### Matching a density of states near the Fermi level specification within films that contain indium

This memo reports a search among 12 films that contain indium for one with a density of states near the Fermi level of 0.77 states/eV per atom, to within 0.03 states/eV per atom. Candidates are calculated one after another with PBEsol using Quantum ESPRESSO.

Below are the candidates with their mean nearest-neighbour distance, obtained in earlier calculations.

```
candidate,crystal structure,film,mean nearest-neighbour distance (Å)
TaInS2(11-20),P-6m2,6.6 Å,2.50
Y2In(10-10),P6_3/mmc,4.6 Å,3.09
AlIn2Pd3(110),–,"14 Å, Al at the surface",2.70
LaInPt(10-10),P-62m,19.8 Å,2.89
InB2N3(110),–,"8 Å, In at the surface",1.66
BaAl2In2(010),Imm2,9.5 Å,2.91
ScIn3(111),Cu3Au type,10.3 Å,3.07
InP(110),–,"8 Å, In at the surface",2.61
AlIn2Sb2N(100),I-4m2,4.1 Å,2.35
Li2TiInO4(001),–,"8 Å, In at the surface",1.98
In2Ni3Au(100),I4mm,5.8 Å,2.48
InGe2(0001),–,"8 Å, Ge at the surface",3.01
```

Within films that contain indium, the mean nearest-neighbour distance and the density of states near the Fermi level have tended to rise together: those with a larger mean nearest-neighbour distance mostly have a higher density of states near the Fermi level. This informs the choice.

A first calculation for InP(110) returns 0.34 states/eV per atom. The value is below target. A larger mean nearest-neighbour distance should help, so Y2In(10-10) (mean nearest-neighbour distance 3.09 Å) was run next and gives 1.21 states/eV per atom. On a linear estimate, the target corresponds to a mean nearest-neighbour distance of about 2.85 Å. Running LaInPt(10-10), the closest remaining candidate at 2.89 Å, gives 0.77 states/eV per atom. This is the crystal the search was looking for, so it ends here.